This section describes a search for the biaxial strain in the (0001) plane that brings the strain normal to the plane of Si3Sn (P3m1) to 0.715 %, within 0.070 %. All runs use PBE in ABINIT. Calculations are available only at the following settings: -2, -1, +1 and +2 %.

An initial calculation at −1 % yields 0.357 %.
The present value is too low. As a crystal that is stretched in a plane usually gets thinner across it, the appropriate next setting is −2 %. The calculation at this setting gives 0.728 %.
As this lies within the tolerance, the search terminates here.
By interpolation between the runs, exactly 0.715 % corresponds to a setting of approximately −1.96 %.